Here 11 crystals that contain sulfur are searched for a band gap of 0.36 eV, within 0.02 eV, with one candidate at a time calculated by PBE in Quantum ESPRESSO. Structural relaxation preceded these calculations and was done with rev-vdW-DF2.

For every candidate the mean atomic mass is already known, as listed below.

| candidate | mean atomic mass (u) |
|---|---|
| PbS (rock salt) | 119.6 |
| Mo4Te5SeS2 (Pm) | 97.1 |
| CdSiS2 (P-6m2) | 51.2 |
| BiSb3S6 (R3m) | 76.7 |
| Ge3PbTe3S (Pm) | 105.0 |
| Ge2SeS3 (P3m1) | 53.4 |
| SnS (Pnma) | 75.4 |
| NiSbS3 (C2/m) | 55.3 |
| TiReS4 (P-6m2) | 60.4 |
| Ta2Mo2Se7S (P3m1) | 94.9 |
| CdS (NiAs type) | 72.2 |

The choice is guided by earlier results for crystals that contain sulfur: in these, a higher mean atomic mass mostly comes with a larger band gap. Calculated first, Ge3PbTe3S gives 0.39 eV. With the result above the target, Mo4Te5SeS2 is chosen for its lower mean atomic mass of 97.1 u. It gives 0.53 eV. Against expectation, Mo4Te5SeS2 led away from the target, so factors besides the mean atomic mass matter. The search continues nonetheless. Since the result is too high, the next candidate has a lower mean atomic mass. This is BiSb3S6, at 76.7 u, and it gives 0.36 eV. The crystal thus meets the target within the tolerance, and the search ended.